Task: among 11 films with (110) faces that contain phosphorus, find one with a minimum direct gap of 1.2 eV to within 0.1 eV. Candidates are calculated one after another with PBE in VASP.

Earlier calculations give the mean nearest-neighbour distance for all candidates, collected in this table.

<table>
<tr><th>candidate</th><th>crystal structure</th><th>film</th><th>mean nearest-neighbour distance (Å)</th></tr>
<tr><td>Al5As3P2(110)</td><td>–</td><td>10 Å, P at the surface</td><td>2.4120</td></tr>
<tr><td>LiPN2(110)</td><td>I-42d</td><td>6.4 Å</td><td>1.6887</td></tr>
<tr><td>Ga2AsP(110)</td><td>Pmc2_1</td><td>10.3 Å</td><td>2.3759</td></tr>
<tr><td>In3P2N(110)</td><td>–</td><td>13 Å, N at the surface</td><td>2.3804</td></tr>
<tr><td>SrCa2BiP(110)</td><td>P4/mmm</td><td>9.2 Å</td><td>2.9276</td></tr>
<tr><td>Ga2InP3(110)</td><td>Cmc2_1</td><td>11.7 Å</td><td>2.3813</td></tr>
<tr><td>BP(110)</td><td>zinc blende</td><td>6.4 Å</td><td>1.9157</td></tr>
<tr><td>AgPS3(110)</td><td>C2/m</td><td>17.0 Å</td><td>2.1444</td></tr>
<tr><td>Al2Ga2PN3(110)</td><td>Fmm2</td><td>7.2 Å</td><td>1.9213</td></tr>
<tr><td>In3As2P(110)</td><td>–</td><td>13 Å, P at the surface</td><td>2.6225</td></tr>
<tr><td>Ga3SbP2(110)</td><td>–</td><td>12 Å, Sb at the surface</td><td>2.3964</td></tr>
</table>

The choice is guided by earlier results for films with (110) faces that contain phosphorus, where a larger mean nearest-neighbour distance mostly came with a smaller minimum direct gap. First candidate: AgPS3(110), with a minimum direct gap of 1.6 eV. The last result is above the target, so the search moves to a larger mean nearest-neighbour distance. Ga2AsP(110), with 2.3759 Å, gives 1.3 eV. So this crystal is the one the search was after. Done after two runs.